The task: find, among 11 crystals that contain gallium, a crystal whose transverse speed of sound comes within 0.09 km/s of 3.59 km/s. UPET 0.3.1 computes one candidate after the other with PET-OMat-S. The following table collects the mean nearest-neighbour distance of each candidate, as known from earlier calculations.

```
candidate	structure	mean nearest-neighbour distance (Å)
GaCd3C	Pm-3m	2.53
Al3GaFeNi3	P4mm	2.49
Li4GaBSb2	R-3m	2.71
Ga3InSbN3	Pmm2	2.13
Al2GaIn3N6	P31m	1.98
GaAlSb2	R3m	2.69
GaIn3Bi4	P-43m	2.88
Sc3GaIn2N6	Pm	2.22
LiGaGe	half-Heusler	2.60
Ga2InAs3	P3m1	2.52
YSc2Ga2InN6	Cm	2.20
```

Earlier data on crystals that contain gallium suggest that the mean nearest-neighbour distance and the transverse speed of sound move apart: a larger mean nearest-neighbour distance mostly comes with a lower transverse speed of sound. The choice of candidates follows this. First up is Ga2InAs3, yielding 2.47 km/s. Since the value lies below the target, we choose YSc2Ga2InN6 for its smaller mean nearest-neighbour distance, 2.20 Å. Its result is 3.55 km/s. The result meets the target of 3.59 km/s, so this crystal is the answer.